# Effect of pressure on the mean nearest-neighbour distance of B (R-3m)

This section determines, by PBEsol calculations in GPAW 26.7.0, the pressure for which the mean nearest-neighbour distance of B (R-3m) is 1.7097 Å, within 0.0009 Å. Runs are restricted to the settings 0, 2.5, 5, 7.5 and 10 GPa.

The first run, at 0 GPa, gives 1.7198 Å.
At this stage the result was too high. It is known that pressure usually brings the atoms closer together. Accordingly, the search moved to 5 GPa, where the calculated value was 1.7101 Å.
This satisfies the tolerance. In total the search comprised two runs.